**Adjusting share of Ge replaced by Si to reach a target density in PdWGe (P-62m)**

For PdWGe (P-62m), the share of Ge replaced by Si is sought at which the density equals 13.02 g/cm³ to within 0.05 g/cm³. The density is calculated with PBEsol using GPAW. No settings other than 0, 33.3, 66.7 and 100 % could be computed in this series.

A first calculation was made at 66.7 %. It gave 12.77 g/cm³. The value falls short of the target, and one run alone does not indicate the direction. A second run at 100 % gave 12.45 g/cm³. According to a linear estimate based on the last two runs, the target lies at about 41 %. The nearest possible setting is 33.3 %, and it gave 13.05 g/cm³. This result falls within the accepted tolerance around the target of 13.02 g/cm³. No further setting was tested.

The runs described above are listed below in the order in which they were carried out.

\begin{tabular}{lr}
\hline
share replaced (\%) & density (g/cm³) \\
\hline
66.7 & 12.77 \\
100 & 12.45 \\
33.3 & 13.05 \\
\hline
\end{tabular}